Using VASP at the PBEsol level, we calculate the formation energy of 12 crystals that contain germanium one at a time until a value of −1.03 eV/atom, within 0.03 eV/atom, is found. Earlier calculations provide the volume per atom for every candidate, as summarised in the following table.

```
candidate    structure  volume per atom (Å³)
ZnCu2GeTe4        Aem2                26.819
Ge4PbTe2Se3       I4mm                25.479
GePb2Se2S         Immm                25.354
HfGeSe          P4/nmm                18.270
ZnAl2GeO6       P4/mmm                10.388
Sc2GeTe4         I-4m2                27.968
Ta6AlGeC4        P-6m2                12.999
Mg2GeS2O2           Cm                15.127
Li4La4Si5Ge         Cm                20.419
PdIrGe2         Pmc2_1                15.612
ZrPtGe2         P4/nmm                16.963
Sr2Ag2SiGe        Pmm2                23.480
```

Earlier results for crystals that contain germanium indicate that those with a larger volume per atom mostly also have a higher formation energy, and this trend guides the choice of candidates.

The initial calculation, for Ge4PbTe2Se3, returns a formation energy of −0.20 eV/atom. As this exceeds the target, a crystal with a smaller volume per atom is chosen next: Ta6AlGeC4, with 12.999 Å³, which gives −0.60 eV/atom. Since the result lies above the target, the next candidate should have a smaller volume per atom. The choice is ZnAl2GeO6 (10.388 Å³), giving −1.02 eV/atom. The target is reproduced within the tolerance, and this crystal is accordingly selected.